Using MACE-MPA-0+D3(BJ) in MACE 0.3.16, I looked for the biaxial strain in the (11-20) plane at which the strain normal to the plane of GaN (wurtzite) equals -0.66 % to within 0.20 %. The settings available to me were limited to -3, -1.5, +1.5 and +3 %.

I started at +3 % and got -1.36 %. So far the value was too low. It is well established that a crystal that is stretched in a plane usually gets thinner across it, so the next setting to try was -1.5 %, and it gave 0.93 %.

A straight line through the last two runs reaches the target at about +1.6 %. The nearest setting available is +1.5 %, and it gives -0.75 %. Since this is within the tolerance, there was no need for another run.

Here is the full record of those runs, in the order they were made.

\begin{tabular}{lr}
\hline
strain (\%) & normal strain (\%) \\
\hline
3 & -1.36 \\
-1.5 & 0.93 \\
1.5 & -0.75 \\
\hline
\end{tabular}